My aim was to find a crystal among 12 crystals that contain antimony with an effective hole mass of 0.93 mₑ, allowing a deviation of 0.06 mₑ. Each candidate was calculated separately with PBE+D3(BJ) in VASP. Earlier calculations give the band gap for every candidate. I list them below.

| candidate | structure | band gap (eV) |
|---|---|---|
| TaSbC2 | R3m | 0.732 |
| LiNbSb2O6 | P4mm | 0.572 |
| InSbSe3 | R3m | 0.363 |
| Bi2Sb2Te4SeS | Cm | 0.299 |
| MgSbSe3 | R-3 | 0.849 |
| Sb3As5O12 | P1 | 3.214 |
| NbSbF8 | Cmmm | 1.947 |
| Sb8Se3S9 | Pm | 0.989 |
| AgSbO2 | P4mm | 0.537 |
| Al6Sb3As2P | Cm | 0.464 |
| InSbI6 | R3 | 1.390 |
| HgSbS3 | P-1 | 0.795 |

Earlier results for crystals that contain antimony show that those with a larger band gap mostly have a larger effective hole mass. I used this to guide my choice.

For NbSbF8, the first candidate, I got an effective hole mass of 1.71 mₑ.

This was too high, so I chose a crystal with a smaller band gap next: Sb8Se3S9, whose band gap is 0.989 eV. It gave 0.91 mₑ.

That meets the target of 0.93 mₑ within the tolerance, so this is the crystal I wanted, found after two runs.